Calculations with PBEsol in GPAW 26.7.0 were used to find the pressure at which the change in volume per atom of HgSe (rock salt) came to -3.60 %, to within 0.20 %. Runs were available for 1.5, 3, 4.5 and 6 GPa, and only for these.

The search began at 1.5 GPa, which gave -1.97 %. With the first run at the end of the range and its value too high, only one direction was left to search. The run at 4.5 GPa followed and returned -5.31 %. From the last two runs, a linear estimate placed the target near 3.0 GPa. Since 3 GPa was the closest available setting, it was used, giving -3.73 %. Since this met the target within the tolerance, the search was complete after three runs.